### Setting the lattice parameter a of Si2SnC3 (P3m1): a search over share of Si replaced by Ge

Search over share of Si replaced by Ge for Si2SnC3 (P3m1). Goal: lattice parameter a 3.2616 Å ± 0.0050 Å. Each run uses PBEsol in GPAW 26.7.0. Runs are available only at 0, 16.7, 50, 83.3 and 100 %.

Starting at 0 %, the calculation gives 3.2441 Å. The first run used the setting at one end of the range, and its value came out too low. That leaves only the settings on one side, so 50 % is tried next. It gives 3.2954 Å.

By a linear estimate the target lies at about 17 %. The next run is at the nearest available setting, 16.7 %: 3.2612 Å. This meets the target of 3.2616 Å within tolerance, so no further runs are needed.